At what biaxial strain in the (010) plane would the strain normal to the plane of In2SiGeO7 (Cm) reach 1.234 %, within 0.300 %? Calculations with SevenNet-l3i5 in SevenNet were used to find out. Only a fixed set of settings was available for the simulations: -2.4, -1.2, +1.2 and +2.4 %.

At -2.4 %, the starting point, the result was 2.761 %. With the current value too high, the search drew on a basic fact: a crystal that is stretched in a plane usually gets thinner across it. Following it, the next run was made at +1.2 % and gave -1.334 %. Drawing a straight line through the two latest results suggested about -1.1 %. The nearest setting, -1.2 %, gave 1.375 %. This result fell within the tolerance, so no further runs were needed. In all, the search took three runs.